### Searching among niobium-doped crystals for a target change in volume per atom

Using PBEsol in Quantum ESPRESSO, we calculate the change in volume per atom of 10 niobium-doped crystals one at a time until one comes to 0.34 %, within 0.06 %. We already have the distance to the site's neighbours for each candidate from previous calculations:

| candidate | crystal structure | defect | mean distance to neighbours (Å) |
|---|---|---|---|
| HfO2 | P4_2/nmc | Nb-doped, −2% biaxial strain in the (001) plane, cell of 24 atoms | 2.000 |
| Li2ZrWO6 | R3 | Nb-doped, cell of 40 atoms | 1.985 |
| TiSiO4 | P2 | Nb-doped, cell of 36 atoms | 1.874 |
| TiVCN | R3m | Nb-doped, cell of 28 atoms | 2.143 |
| WN | WC type | Nb-doped, cell of 36 atoms | 2.198 |
| HfCr3N4 | Pm-3m | Nb-doped, cell of 32 atoms | 2.193 |
| BaTiO3 | Pmm2 | Nb-doped, −3% biaxial strain in the (100) plane, cell of 40 atoms | 1.982 |
| Ti3GeC2 | P6_3/mmc | Nb-doped, cell of 48 atoms | 2.203 |
| ZrHf | WC type | Nb-doped, +2% biaxial strain in the (0001) plane, cell of 36 atoms | 3.138 |
| Hf4N3 | R3m | Nb-doped, cell of 28 atoms | 2.197 |

In earlier results for niobium-doped crystals, candidates with a larger distance to the site's neighbours have mostly had a smaller change in volume per atom, which points the search in a useful direction. The search begins with Nb-doped TiVCN, which gives 1.17 %. To bring the value down, we pick Nb-doped Ti3GeC2, whose distance to the site's neighbours of 2.203 Å is larger. This yields 0.43 %. Too high. The next candidate, Nb-doped ZrHf, has a larger distance to the site's neighbours (3.138 Å) and gives -0.38 %. The search ends without a match. On the results so far and the rule guiding the search, the crystal sought should have a distance to the site's neighbours between 2.203 Å and 3.138 Å, yet none of the untried candidates falls in that range. The closest result was that of Nb-doped Ti3GeC2, at 0.43 %.